Of 9 crystals of space group I4/mmm that contain carbon, one is sought whose density comes to 3.23 g/cm³, within 0.20 g/cm³. Each candidate is calculated in turn with PBE in the unnamed plane-wave code.

The mean atomic mass of each candidate is already known:

| candidate | mean atomic mass (u) |
|---|---|
| Zr4HfC3 | 72.4 |
| Ti4C3 | 32.5 |
| TiC2 | 24.0 |
| SiC3 | 16.0 |
| Nb3C5 | 42.3 |
| Mg2C | 20.2 |
| ZrHf2C3 | 80.7 |
| Si2C | 22.7 |
| Zr3Ti2C5 | 42.9 |

Among crystals of space group I4/mmm that contain carbon, a higher mean atomic mass has mostly gone with a higher density in earlier results, and the search uses this as a guide.

For the first candidate, Zr3Ti2C5, the density comes out as 5.94 g/cm³. The result is too high. A crystal with a lower mean atomic mass follows, Mg2C at 20.2 u, and gives 1.83 g/cm³. A straight line through the last two results puts the target at a mean atomic mass of about 27.9 u. Of the crystals left, TiC2 comes nearest (24.0 u) and gives 4.13 g/cm³. Too high, so the search moves to a lower mean atomic mass. The choice is Si2C, with 22.7 u, which gives 2.65 g/cm³. After four runs, no crystal has been found. The results and the guiding rule place the mean atomic mass of the wanted crystal between 22.7 u and 24.0 u. None of the remaining candidates has a mean atomic mass in this interval. The nearest value, 2.65 g/cm³, belongs to Si2C.